## Search among crystals that contain sulfur for a crystal with the wanted elastic constant C33

We search 12 crystals that contain sulfur for an elastic constant C33 of 216.06 GPa, within 4.00 GPa, running PET-OMAD-S in UPET 0.3.1 on a single candidate at each step. The table below collects the volume per atom of the candidates from earlier calculations.

```
candidate   structure  volume per atom (Å³)
NiS               R3m                13.188
Zn4TeSeS2       I-42m                22.014
Cd2HgTeS2        P3m1                27.796
MgZn4Hg3S8        R3m                21.753
MgHg3Se2S2       P3m1                26.360
AlAgS2          I-42d                20.692
MgCd2Te2S       I-4m2                30.477
CuS          wurtzite                16.834
GeSnS4            I-4                25.526
Mg3Pb3SeS5       P3m1                21.873
CdHg4S5           R3m                25.200
AlGaS3            R3c                17.523
```

Among crystals that contain sulfur, a larger volume per atom mostly goes with a lower elastic constant C33, according to earlier results. The search uses this to choose among the candidates.

The search begins with MgHg3Se2S2. Its elastic constant C33 comes out at 79.22 GPa.

This is too low, so the next candidate has a smaller volume per atom: NiS, at 13.188 Å³. It gives 216.93 GPa.

The search therefore ends with this crystal as the one sought.